The search covers 10 crystals that contain lead and seeks an elastic constant C44 of 9.1 GPa, within 2.0 GPa. The elastic constant C44 of each candidate is calculated separately with MACE-MPA-0 in MACE.

For each candidate, the formation energy is known from earlier calculations and is given below.

```
candidate           formation energy (eV/atom)
PbTiO3 (P4mm)                           −2.482
GePbB2O6 (R-3)                          −2.103
SnPbBi2O6 (R-3)                         −1.431
AgAuPb4 (I422)                          −0.035
Si4Ge5Pb (R3m)                           0.110
Si5SnPbC5 (P3m1)                         0.171
NbAlPb2O6 (P4/mmm)                      −2.233
Nb6GaPb (Pm-3)                          −0.051
Sn3PbS4 (R-3m)                          −0.436
PbSbAsO6 (P312)                         −1.517
```

Within crystals that contain lead, earlier results link a higher formation energy to a smaller value of elastic constant C44 in most cases. The candidates are chosen accordingly.

1. For Si4Ge5Pb, the first candidate, the calculation gives 25.5 GPa.
2. Too high a value calls for a higher formation energy, so Si5SnPbC5 (0.171 eV/atom) follows. It gives 9.8 GPa.

This crystal fulfils the condition, which concludes the search.